For TiAlCoIr (Pmmm), we searched for the biaxial strain in the (010) plane that brings the strain normal to the plane to -2.0 %, allowing a deviation of 0.2 %, using PBE as implemented in VASP. Runs are available at -2, -1, +1 and +2 % and at no other settings.

Our first calculation was done at -1 %. It yields 0.9 %. The value so far is too high. Since a crystal that is stretched in a plane usually gets thinner across it, the next run moved to +1 %, which gave -0.9 %. The linear estimate based on the last two runs is about +2.2 %. Running at +2 %, the nearest setting on offer, gives -1.9 %. This meets the target: at +2 %, the result is -1.9 %, after three runs in total.